We search 13 films with (11-20) faces for a surface energy of 1.59 J/m², within 0.05 J/m², calculating one candidate after another with MACE-MPA-0+D3(BJ) in MACE.

Here is the mean nearest-neighbour distance of each candidate, as found in earlier calculations.

```
candidate	crystal structure	film	mean nearest-neighbour distance (Å)
AgBiS2(11-20)	R-3m	6.0 Å	2.6589
GaInS3(11-20)	R3c	9.5 Å	2.3340
MgCdTe2(11-20)	P3m1	7.0 Å	2.7692
InAs(11-20)	wurtzite	8.7 Å	2.6354
YScInN3(11-20)	P3m1	8.3 Å	2.2013
AlP(11-20)	wurtzite	9.6 Å	2.3223
ZnSiN2(11-20)	P3m1	4.6 Å	1.7578
Zn3Cd2Se2S3(11-20)	R3m	8.0 Å	2.3705
Cd3Hg2SeS4(11-20)	R3m	4.2 Å	2.5017
LaAgO2(11-20)	P6_3/mmc	5.8 Å	2.1209
Li2NbSbO6(11-20)	R-3	10.3 Å	1.9366
Al2TeC(11-20)	R3m	7.3 Å	2.1000
CdPbSeS(11-20)	R3m	8.2 Å	2.6496
```

Earlier results for films with (11-20) faces show that those with a larger mean nearest-neighbour distance mostly have a lower surface energy. We use this to choose the next candidate.

For Cd3Hg2SeS4(11-20), the first candidate, the surface energy is 0.37 J/m². Too low. We move to a smaller mean nearest-neighbour distance and take ZnSiN2(11-20), with 1.7578 Å, which gives 1.67 J/m². That is too high, so the next pick has a larger mean nearest-neighbour distance: Li2NbSbO6(11-20), at 1.9366 Å. It gives 1.36 J/m². After three runs, the picture is this: the rule points to a mean nearest-neighbour distance somewhere from 1.7578 Å to 1.9366 Å, and we have no untried candidate inside that range. The nearest result came from ZnSiN2(11-20), with 1.67 J/m².